At which pressure does the electron mean free path at 300 K of ScAl3 (Cu3Au type) reach 29.6 nm, within 0.4 nm? Calculations with r2SCAN in the unnamed code are used to answer this question. Within this study, a crystal can be computed at 0, 2.5, 5 and 10 GPa only.

An initial run is made at 0 GPa, and it gives 22.7 nm. Since the first run already used an extreme setting and its result came out too low, there was no choice about the direction of the next step. That step was 2.5 GPa, with a result of 24.6 nm.

A straight line through the last two runs reaches the target at about 9.1 GPa. The nearest available setting is 10 GPa, which gives 29.7 nm. This meets the target within the tolerance, and three runs were needed in all.